Target for this search: a density of 3.65 g/cm³ for SnBr2F2 (Cmmm), within 0.01 g/cm³, set by choosing the biaxial strain in the (010) plane. The runs are done with rVV10 in the unnamed code. We can run the calculations at -2.4, -1.2, 0, +1.2 and +2.4 %, and at no other settings.

A first run at 0 % comes out at 3.73 g/cm³.

Our value at this stage is too high, and stretching a crystal usually lowers its density. The next setting is therefore +1.2 %, with a result of 3.65 g/cm³.

Being within the tolerance, this result concludes the search.